Mean nearest-neighbour distance of MgZnCd2Se4 (I-4) as a function of biaxial strain in the (001) plane

At what biaxial strain in the (001) plane does the mean nearest-neighbour distance of MgZnCd2Se4 (I-4) come to 2.560 Å, within 0.001 Å? To answer this, we carried out PBE calculations with VASP 6.6.1. Runs could be performed only at -2.4, -1.2, 0, +1.2 and +2.4 %.

A first run at −2.4 % gives 2.540 Å. Our value is too low. We know that stretching a crystal usually moves its atoms apart, so the next setting to try is 0 %, and it yields 2.554 Å. Fitting a straight line to the last two points gives an estimate of about +1.0 %. The next run is at the nearest available setting, +1.2 %, and gives 2.560 Å. This value is close enough to the target of 2.560 Å, and no further runs are needed.

The table below lists all runs described above, in the order in which they were carried out.

| strain (%) | mean nearest-neighbour distance (Å) |
|---|---|
| −2.4 | 2.540 |
| 0 | 2.554 |
| 1.2 | 2.560 |